**Finding the biaxial strain in the (001) plane that gives Al2O3 (C2/m) a chosen volume per atom**

The task here is to find the biaxial strain in the (001) plane that brings the volume per atom of Al2O3 (C2/m) to 8.55 Å³, with a tolerance of 0.02 Å³. The answer comes from calculations with rigid-ion Morse using LAMMPS. Calculations are available only at the following settings: -4.5, -3, -1.5 and 0 %.

Our starting point is -3 %, which gives 8.65 Å³. The value so far is too high. Since stretching a crystal usually gives it more volume, the next setting should lie on the side this indicates, so we try -4.5 %. It gives 8.54 Å³. This is within the tolerance of the target, so the search ends here.